To find where the mean nearest-neighbour distance of Ti2Cd2P3Cl3 (C2/m) comes to 2.4660 Å, within 0.0020 Å, we vary the pressure and calculate each setting with PBE+D3(BJ) in the unnamed code. We can compute the crystal only at 0, 1.5, 3, 4.5 and 6 GPa.

The search opens at 0 GPa with a result of 2.4858 Å. So far the result is too high, and physics points the way: pressure usually brings the atoms closer together. The search therefore tries 1.5 GPa and obtains 2.4755 Å. Drawing a straight line through the two latest points puts the target near 2.9 GPa. At 3 GPa, the nearest setting we can use, the value is 2.4663 Å. The value falls inside the tolerance around the target, which ends the search after three runs.